This search targets a Fermi velocity of 8.707 ×10⁵ m/s (within 0.060 ×10⁵ m/s) for AlTlAs2 (P4/mmm), varying the pressure. All runs use PBEsol in GPAW. Runs can be performed at 0, 1.5, 3 and 4.5 GPa, but not at any intermediate setting.

The first calculation, at 0 GPa, yields 8.596 ×10⁵ m/s. Starting from an extreme setting, the first result came out too low. This leaves the settings on one side only, and the next run, with 3 GPa, yields 9.229 ×10⁵ m/s. The target lies between the results at 0 GPa and 3 GPa, so we try 1.5 GPa in between, which gives 8.889 ×10⁵ m/s. The search ends without a match. Results for 0 GPa and 1.5 GPa, two adjacent settings, enclose 8.707 ×10⁵ m/s but both miss the tolerance. We report 0 GPa, at 8.596 ×10⁵ m/s, as the closest, and estimate from a straight line that the target would be reached at about 0.6 GPa.